The question is at what strain along [1-100] under uniaxial stress the maximum zone-centre phonon frequency without LO shift of YAlO3 (R32) equals 691 cm⁻¹, give or take 1 cm⁻¹. Each run is a PBEsol calculation in the unnamed plane-wave code. Calculations can be done at -1.2, 0, +1.2 and +2.4 % and at no other setting.

We start at 0 % and get 695 cm⁻¹.

The value is above the target. To see which way the setting acts, we try +1.2 % and get 691 cm⁻¹. Close enough to the target of 691 cm⁻¹. The search ends after two runs.